Target: an ionisation energy of 7.1 eV, within 0.1 eV, among 10 films with (001) faces. Candidates are calculated sequentially with r2SCAN in VASP. Values of band gap from earlier calculations are available for all candidates:

\begin{tabular}{lrrr}
\hline
candidate & crystal structure & film & band gap (eV) \\
\hline
HfTiO4(001) & C2/m & 12.9 Å & 3.61 \\
BaTeO3(001) & P2\_1/m & 13.5 Å & 3.03 \\
NaIO4(001) & I4\_1/a & 8.8 Å & 2.94 \\
ScNbO4(001) & P2/c & 7.6 Å & 3.19 \\
SnS2(001) & Fd-3m & 10.5 Å & 1.23 \\
AgPbAsS3(001) & P2\_1/c & 3.6 Å & 1.73 \\
Li4HN(001) & I4\_1/a & 7.4 Å & 1.18 \\
CsI3(001) & Pnma & 15.1 Å & 2.17 \\
BeO(001) & P4\_2/mnm & 13.4 Å & 6.24 \\
NaBrO3(001) & P2\_13 & 6.7 Å & 5.00 \\
\hline
\end{tabular}

Among films with (001) faces, a larger band gap has mostly gone with a higher ionisation energy in earlier results. The search uses this to decide which candidate to try. The calculation for BeO(001), the first candidate, yields an ionisation energy of 7.3 eV. Since the value is too high, NaBrO3(001) is tried next because of its smaller band gap of 5.00 eV. Its result is 7.0 eV. This is the crystal the search was looking for, so it ends here.